I searched 10 crystals of space group P2/m that contain tellurium for a density of states near the Fermi level of 0.570 states/eV per atom, with a tolerance of 0.010 states/eV per atom, calculating one candidate at a time with LDA in FLEUR MaX-R8.1. I took the crystal structures from an earlier relaxation with rev-vdW-DF2 and did not relax them again.

The mean atomic mass is already known for every candidate, as listed below.

```
candidate  mean atomic mass (u)
CrPtTe4                  126.25
HfPtTe4                  147.33
PtWTe2Se2                132.01
VPtTe2Se2                109.86
PdPtTe4                  135.32
TaFeTe4                  124.53
TiSnTe4                  112.83
ZrMoTe4                  116.26
ReSnTe4                  135.89
MoSnTe4                  120.84
```

Among crystals of space group P2/m that contain tellurium, a higher mean atomic mass has mostly gone with a lower density of states near the Fermi level in earlier results. I relied on that when picking candidates. First I calculated ReSnTe4 and got 0.491 states/eV per atom. To bring the value up, CrPtTe4 is chosen for its lower mean atomic mass (126.25 u). Result: 0.402 states/eV per atom. That result for CrPtTe4 goes against the trend, so the mean atomic mass alone doesn't decide it. I continued from this point. To bring the value up, VPtTe2Se2 is chosen for its lower mean atomic mass (109.86 u). Result: 0.627 states/eV per atom. Linearly, the last two results point to a mean atomic mass of about 114.01 u. The nearest remaining crystal is TiSnTe4 with 112.83 u. It comes out at 0.576 states/eV per atom. That matches 0.570 states/eV per atom, so this is the crystal I was after, found in four runs.